**Dependence of the mean nearest-neighbour distance of CoRu (R-3m) on shear strain between [11-20] and [1-100]**

For CoRu (R-3m), we seek the shear strain between [11-20] and [1-100] giving a mean nearest-neighbour distance of 2.5352 Å, with a tolerance of 0.0010 Å, from PBEsol calculations carried out in GPAW 26.7.0. Calculations are available only at 0, +1.8, +3.6 and +5.4 %.

At 0 %, the first calculation yields 2.5489 Å.

The first run sat at the edge of the available settings and exceeded the target. The search therefore moved inward to +1.8 %, where the result was 2.5421 Å.

A straight line through the last two runs reaches the target at about +3.6 %. The nearest available setting, +3.6 %, gives 2.5354 Å.

This value falls within the tolerance, and no further runs are needed.